Using PBEsol in VASP, I searched for the biaxial strain in the (0001) plane that brings the density of InFeO3 (P6_3/mmc) to 6.615 g/cm³, within 0.020 g/cm³. The available settings are -3, -2, -1 and 0 %. No runs are possible between or beyond these values.

The search began at −2 %, with a result of 6.643 g/cm³. At this point the result was too high. It is known that stretching a crystal usually lowers its density, and that told me which side to search on. The next setting was 0 %, with a result of 6.495 g/cm³. The runs at −2 % and 0 % bracket the target. I tried −1 %, in between, and got 6.568 g/cm³. No setting met the tolerance. The target of 6.615 g/cm³ lies between the results for −2 % and −1 %, which are neighbouring settings, but neither result is close enough. The closer of the two is −2 %, at 6.643 g/cm³. A straight line between the two results reaches the target at about −1.6 %.